The aim of this numerical experiment is to find, among 11 crystals of space group P4/mmm, one whose transverse speed of sound is 2.303 km/s within 0.060 km/s. The transverse speed of sound is calculated with PBE in Quantum ESPRESSO, one candidate at a time.

Values of the mean nearest-neighbour distance from earlier calculations are available for all candidates and are listed below.

| candidate | mean nearest-neighbour distance (Å) |
|---|---|
| BaSrTeO | 3.0973 |
| NaLaBiI | 3.2913 |
| InBiN2 | 2.4723 |
| TaRuC2 | 2.1979 |
| PdPt | 2.7918 |
| Li2BrCl | 2.6661 |
| CuAu | 2.7372 |
| AgMo3 | 2.7357 |
| Al2NiRu | 2.5601 |
| BaSrSO | 2.8910 |
| BaSrSeO | 2.9585 |

For crystals of space group P4/mmm, earlier results indicate that a larger mean nearest-neighbour distance mostly comes with a lower transverse speed of sound, so the next candidate is picked accordingly.

1. We begin with TaRuC2, and the calculation gives 3.131 km/s.
2. The result is above the target, so we continue with Al2NiRu, a candidate with a larger mean nearest-neighbour distance (2.5601 Å), and obtain 3.823 km/s.
3. Against the expectation, the value for Al2NiRu lies further from the target, which shows that the mean nearest-neighbour distance does not determine the outcome by itself. We proceed with the search. Since the result lies above the target, we turn to a crystal with a larger mean nearest-neighbour distance, namely NaLaBiI at 3.2913 Å. It gives 1.715 km/s.
4. By a straight line through the last two results, the target lies near a mean nearest-neighbour distance of 3.0873 Å. BaSrTeO comes closest among the rest (3.0973 Å) and gives 2.274 km/s.

This lies within the tolerance around the target of 2.303 km/s, so this crystal is the one sought, found after four runs.